At which shear strain between [010] and [100] does the mean nearest-neighbour distance of Ta2AsP (Imm2) reach 2.545 Å, within 0.002 Å? Calculations with PBE in the unnamed plane-wave code answer this. Runs can be made at 0, +1.5, +3 and +4.5 % only.

The first run, at +3 %, gives 2.542 Å.

The result is too low. A second run at 0 % shows the direction. It gives 2.559 Å.

The target lies between the results at 0 % and +3 %. The next run is at +1.5 %, between the two. It gives 2.551 Å.

The search ended without a suitable setting. The settings +1.5 % and +3 % are neighbours, and the target lies between their results. Neither result is within the tolerance. The closest is +3 %, with 2.542 Å. Linear interpolation places the target of 2.545 Å at about +2.5 %.